## A search among films that contain titanium for a chosen density of states near the Fermi level

Among 11 films that contain titanium, I wanted to find one with a density of states near the Fermi level of 0.77 states/eV per atom, allowing 0.03 states/eV per atom. Rather than calculating all of them, I computed the density of states near the Fermi level with PBE in Quantum ESPRESSO 7.5 for one candidate after another. The following table summarises the mean nearest-neighbour distance of each candidate, taken from calculations carried out earlier.

```json
[
  {"candidate": "Ti2NbCN2(10-10)", "crystal structure": "P-3m1", "film": "5.3 Å", "mean nearest-neighbour distance (Å)": 1.9878},
  {"candidate": "TiAl(10-10)", "crystal structure": "P-3m1", "film": "7.7 Å", "mean nearest-neighbour distance (Å)": 2.7504},
  {"candidate": "Ti2Al3Si(010)", "crystal structure": "–", "film": "12 Å, Si at the surface", "mean nearest-neighbour distance (Å)": 2.7342},
  {"candidate": "TiCu(100)", "crystal structure": "Pnma", "film": "7.8 Å", "mean nearest-neighbour distance (Å)": 2.5707},
  {"candidate": "TiIrO4(010)", "crystal structure": "Cmmm", "film": "13.1 Å", "mean nearest-neighbour distance (Å)": 1.9520},
  {"candidate": "ZrTiNbN3(010)", "crystal structure": "Imm2", "film": "8.9 Å", "mean nearest-neighbour distance (Å)": 2.1437},
  {"candidate": "Zr3Ti2N5(100)", "crystal structure": "C2/m", "film": "3.5 Å", "mean nearest-neighbour distance (Å)": 2.0502},
  {"candidate": "Ti2CoNiSi2(100)", "crystal structure": "Pmn2_1", "film": "5.5 Å", "mean nearest-neighbour distance (Å)": 2.3770},
  {"candidate": "TiNiSi(100)", "crystal structure": "Pnma", "film": "6.2 Å", "mean nearest-neighbour distance (Å)": 2.3577},
  {"candidate": "TiW4(0001)", "crystal structure": "R-3m", "film": "4.6 Å", "mean nearest-neighbour distance (Å)": 2.4953},
  {"candidate": "HfTiN(010)", "crystal structure": "Pmn2_1", "film": "10.4 Å", "mean nearest-neighbour distance (Å)": 2.1344}
]
```

In earlier results for films that contain titanium, the mean nearest-neighbour distance and the density of states near the Fermi level have mostly risen together, a larger mean nearest-neighbour distance going with a higher density of states near the Fermi level. I follow this trend in picking the next candidate. The first candidate is TiW4(0001), with a density of states near the Fermi level of 1.33 states/eV per atom. Too high. The next choice is therefore Ti2NbCN2(10-10), with a smaller mean nearest-neighbour distance of 1.9878 Å. Its result is 0.79 states/eV per atom. This is the crystal I was looking for, so the search ends here, after two runs.